Using rev-vdW-DF2 in VASP, I looked for the share of Te replaced by S at which the mean nearest-neighbour distance of Ge7SnTe3Se5 (Pm) equals 2.66 Å to within 0.01 Å. The settings available to me were limited to 0, 33.3, 66.7 and 100 %.

I began with 33.3 %, which gives 2.62 Å. Too low, but a single run does not show which way the value moves. A second run at 100 % gives 2.54 Å.

Wrong direction. On the other side, at 0 %, the result is 2.66 Å. That is close enough to the target of 2.66 Å, so the search ends after three runs.